The task is to find which of 11 films that contain gallium has an electron affinity of 4.8 eV, within 0.1 eV. The electron affinity is calculated for one candidate at a time, with HSE06 in VASP. All structures had first been relaxed with r2SCAN.

For each candidate, the band gap is known from previous calculations. The table collects these values.

```
candidate            crystal structure    film  band gap (eV)
SrGaSiH(11-20)                    P3m1   4.2 Å            1.1
Al2Ga3Sb4As(100)                  Imm2   8.6 Å            1.2
GaIn2Sb2As(11-20)                 P3m1   6.6 Å            0.8
GaInTeS2(010)                     Imm2  15.0 Å            2.7
Al4GaAsP4(11-20)                   R3m   3.9 Å            2.9
AlGa4Sb5(100)                     Imm2   4.3 Å            1.7
Al2GaInSb4(010)                     Cm   8.8 Å            1.3
Ga2AgAsSe2(100)                  I-4m2   4.0 Å            1.0
GaN(110)                     rock salt   7.5 Å            0.2
Ga2In3Sb2As3(11-20)                R3m   8.6 Å            1.4
Ga3In2As5(010)                      Cm   6.2 Å            1.0
```

Among films that contain gallium, a larger band gap mostly goes with a smaller electron affinity. Earlier results show this. The choice of candidate follows from it. The first candidate is Al4GaAsP4(11-20). Its electron affinity comes out at 3.5 eV. That is too low. The next candidate has a smaller band gap. It is SrGaSiH(11-20), with a band gap of 1.1 eV. It gives 2.9 eV. With SrGaSiH(11-20), the result drifted away from the target. So the band gap is only a rough guide. The search goes on. Since the value is too low, the next candidate is GaN(110), with a smaller band gap of 0.2 eV. Its result is 4.8 eV. The match is found. The search ends here, after three runs.